Goal: find the strain along [0001] under uniaxial stress at which the birefringence of YCuO2 (P6_3/mmc) reaches -0.164, within 0.001. Calculations with r2SCAN+D3(BJ)-ATM in the unnamed code are used to answer this. Available settings for the runs: -1.6, -0.8, 0, +0.8 and +1.6 %, and no others.

Starting point 0 % yields -0.158. The value lies above the target. Since one run cannot tell which direction helps, a second is made at +1.6 %, with -0.145.

Drawing a straight line through the two latest results puts the target at about -0.74 %, so -0.8 % is used as the nearest available setting. Result: -0.164. This meets the tolerance. Search finished.